The aim of this part is to find the biaxial strain in the (100) plane at which the minimum direct gap of ZnSnF6 (Pm) reaches 1.67 eV, to within 0.01 eV, using revPBE+D3 calculations in SIESTA 5.4.2. All calculations were done on structures that had previously been relaxed with PBE+D3(BJ). Only the settings -1, 0, +1 and +2 % were available for the runs.

A first run was made at 0 % and gave 1.63 eV. As the value so far is too low and one run gives no direction, a second calculation at +1 % was carried out, with the result 1.59 eV. Drawing a straight line through the last two results, the target would be reached at about −1.0 %. The closest setting available is −1 %, and it gives 1.67 eV. That is within the tolerance, so this run concluded the search.

To give a complete picture, the runs are set out below in the same order in which they were made.

| strain (%) | minimum direct gap (eV) |
|---|---|
| 0 | 1.63 |
| 1 | 1.59 |
| −1 | 1.67 |